The question is which of 12 films that contain titanium has a density of states near the Fermi level within 0.070 states/eV per atom of 0.853 states/eV per atom. Calculations with PBEsol in VASP are made for one candidate after another. Earlier calculations give the mean nearest-neighbour distance of every candidate. These values are collected in the table below.

| candidate | crystal structure | film | mean nearest-neighbour distance (Å) |
|---|---|---|---|
| ZrTiN2(11-20) | R-3m | 9.3 Å | 2.09 |
| TiAl2CoNi2(010) | Amm2 | 8.1 Å | 2.35 |
| Ti2Cu(001) | I4/mmm | 5.3 Å | 2.62 |
| TiCo3(111) | Cu3Au type | 8.2 Å | 2.45 |
| Ti2GaSeS2(100) | C2 | 14.1 Å | 2.44 |
| TiSi2(001) | – | 7 Å, Si at the surface | 2.45 |
| Ti2Mo2CN(010) | Imm2 | 6.3 Å | 2.01 |
| TiCoSi(100) | Pnma | 6.1 Å | 2.28 |
| Ti2ZnPd(110) | P4/mmm | 6.8 Å | 2.64 |
| CeTiS2(11-20) | R-3m | 5.6 Å | 2.47 |
| TiRu2W(110) | P4/mmm | 10.4 Å | 2.58 |
| TiW2(100) | Fmmm | 6.3 Å | 2.60 |

Within films that contain titanium, earlier results show a trend. Those whose mean nearest-neighbour distance is larger mostly have a density of states near the Fermi level that is higher. This trend guides which candidate is taken next.

The first candidate, Ti2Cu(001), gives 2.597 states/eV per atom. The result is above the target. The next candidate, ZrTiN2(11-20), has a smaller mean nearest-neighbour distance of 2.09 Å and gives 0.371 states/eV per atom. Since the result is too low, TiCoSi(100) is chosen next for its larger mean nearest-neighbour distance of 2.28 Å. It yields 0.895 states/eV per atom. This value is within the tolerance. The search thus ends after three runs with this crystal.